We search 11 crystals of space group Pm-3m for one with a density of 7.13 g/cm³ to within 0.20 g/cm³, computing each candidate in turn with PBE in VASP. Each candidate's mean atomic mass, known in advance, is given in the table.

| candidate | mean atomic mass (u) |
|---|---|
| ZnO | 40.7 |
| Zr3CN3 | 46.8 |
| Yb3BP3 | 89.0 |
| Mg3Re2 | 89.1 |
| HfSi3Br4 | 72.8 |
| PrBi3H | 153.8 |
| Ti3ZnH | 42.0 |
| Ca3WN4 | 45.0 |
| Zn3CdPt | 100.7 |
| Os | 190.2 |
| Au3SbS3 | 115.5 |

Among crystals of space group Pm-3m, previous calculations indicate that those with a higher mean atomic mass tend to have a higher density. The search uses this trend.

The search begins with PrBi3H. Its calculated density is 9.96 g/cm³. The value is too high. Next comes Au3SbS3, with a lower mean atomic mass of 115.5 u, giving 8.76 g/cm³. A straight line through the last two results puts the target at a mean atomic mass of about 63.5 u. Of the remaining candidates, HfSi3Br4 comes nearest (72.8 u) and gives 4.91 g/cm³. From a straight line through the latest two points, the target corresponds to a mean atomic mass of about 97.4 u. We calculate Zn3CdPt (100.7 u), the closest match, and obtain 7.26 g/cm³. This crystal meets the target of 7.13 g/cm³ within the tolerance, so the search stops here.